## The biaxial strain in the (0001) plane at which GaSe (P6_3/mmc) reaches a chosen density

For GaSe (P6_3/mmc), the density is to be brought to 4.90 g/cm³, within 0.01 g/cm³, by choosing the biaxial strain in the (0001) plane. Calculations with PBE+D3(BJ) in GPAW 26.7.0 at different settings settle the question. Calculations are available only at 0, +0.8, +1.6 and +2.4 %, so the answer has to be chosen from among these settings.

We begin at 0 % and obtain 5.01 g/cm³.
The result up to now is too high. It is known that stretching a crystal usually lowers its density, so the setting should be changed in that sense, and we therefore try +0.8 %, obtaining 4.95 g/cm³.
Drawing a straight line through the last two results, we expect the target near +1.47 %. We therefore run at +1.6 %, the closest available setting, and obtain 4.90 g/cm³.
Since this lies within the tolerance of the target value, we stop here, having made three runs in total.